Runs with HSE06+D3 in VASP are to find the pressure at which the effective electron mass of CS2 (rutile) is 0.731 mₑ, within 0.030 mₑ. Runs are possible only at 0, 2, 4 and 6 GPa.

Start at 0 GPa, giving 1.541 mₑ. Since the first run already sat at an end of the range and came out too high, the search can only move the other way. 4 GPa gives 0.735 mₑ. That meets the target of 0.731 mₑ within tolerance after two runs. Search complete.